Adjusting biaxial strain in the (0001) plane to reach a set volume per atom for AlGa2AsP2 (P3m1)

This report covers a search for the biaxial strain in the (0001) plane that gives AlGa2AsP2 (P3m1) a volume per atom of 20.9 Å³ within 0.1 Å³, based on PBE calculations in VASP. No settings other than -3.6, -2.4, -1.2 and 0 % can be run.

The initial calculation is made at 0 % and returns 21.7 Å³.

The result so far is too high, and stretching a crystal usually gives it more volume. On that basis the search continues with -2.4 %, which returns 20.9 Å³.

This is within tolerance of the target, and the search ends.